For KYS2 (R-3m), the aim was to find the pressure at which the minimum optical phonon frequency reaches 105.58 cm⁻¹, to within 0.80 cm⁻¹. The calculations were made with PBE in ABINIT. Only the settings 0, 1, 2 and 3 GPa can be run, and no values in between.

The calculation at 2 GPa, the first of the series, gave 111.04 cm⁻¹. The result is too high, but a single run cannot indicate the direction. A second run at 3 GPa gave 116.28 cm⁻¹. A linear estimate based on the last two runs gives about 1.0 GPa, so I took the nearest available setting, 1 GPa. It gave 105.40 cm⁻¹. As this is within the tolerance, no further runs were needed. The search took three runs in total.